Selection of a crystal from point defects in crystals that contain tin by its change in volume per atom

Among 13 point defects in crystals that contain tin, one with a change in volume per atom of 1.07 % is sought. The tolerance is 0.10 %. Calculations use r2SCAN+D3(BJ) in VASP and cover one candidate per run. Known values of the distance to the site's neighbours from earlier calculations are listed for all candidates.

| candidate | crystal structure | defect | mean distance to neighbours (Å) |
|---|---|---|---|
| TiSnSeS3 | P3m1 | 5.56% Bi | 2.946 |
| SnSeS | P3m1 | 6.67% In | 2.726 |
| HfSn4Se10 | P-3m1 | 25% Bi | 2.839 |
| Ti2SnS6 | P-31m | In-doped, cell of 27 atoms | 2.590 |
| PtSnSe3S | Pm | 25% Al | 2.533 |
| PtSnSe2S2 | P3m1 | As-doped, cell of 36 atoms | 2.441 |
| CdSnSb2 | I-42d | 25% In, +0.75% biaxial strain in the (001) plane | 2.813 |
| NbSn2Se3S3 | P3m1 | Te-doped, cell of 36 atoms | 2.823 |
| Sn4SeS7 | P3m1 | P-doped, cell of 36 atoms | 2.574 |
| Sn3Se4S2 | Cm | Sb-doped, cell of 27 atoms | 2.897 |
| ZrSn3Se8 | P-3m1 | 12.5% I | 3.064 |
| ZrSn2SeS5 | P3m1 | P-doped, cell of 36 atoms | 2.618 |
| ZnSnTe2 | R3m | Cu-doped, cell of 28 atoms | 2.508 |

Guide for the search: earlier results for point defects in crystals that contain tin. In these, the change in volume per atom is mostly larger where the distance to the site's neighbours is larger. Cu-doped ZnSnTe2 is calculated first. It gives −2.10 %. The result falls short. The search moves to a larger distance to the site's neighbours. The candidate is SnSeS with 6.67% In, at 2.726 Å. The result is −0.08 %. A linear estimate from the last two results gives a distance to the site's neighbours of about 2.850 Å. The closest remaining candidate is HfSn4Se10 with 25% Bi, with 2.839 Å. Its result is 1.41 %. Linear estimate: distance to the site's neighbours of about 2.813 Å. Nearest remaining candidate: CdSnSb2 with 25% In, at 2.813 Å. Result: −0.20 %. Too low. The next pick is Te-doped NbSn2Se3S3, whose distance to the site's neighbours is larger, at 2.823 Å. It gives 1.13 %. This crystal matches the target of 1.07 %. The search is complete after five runs.